At which biaxial strain in the (100) plane does GaCd2CuS4 (I-42m) reach a density of 4.486 g/cm³, within 0.006 g/cm³? I worked this out with PBE calculations in GPAW 26.7.0. For the setting itself, the options are limited to -3.6, -2.4, -1.2 and 0 %.

First I tried -3.6 % and got 4.610 g/cm³. With the current value too high, and given that stretching a crystal usually lowers its density, the sensible next step was -1.2 %. It produced 4.524 g/cm³. A straight line through the last two runs reaches the target at about -0.1 %. The nearest setting available is 0 %, which gave 4.486 g/cm³. With that, the target of 4.486 g/cm³ is met within the tolerance, and the search is done.

In case it helps, the table below has each of these runs, in the order they were made.

```
strain (%)  density (g/cm³)
-3.6                  4.610
-1.2                  4.524
0                     4.486
```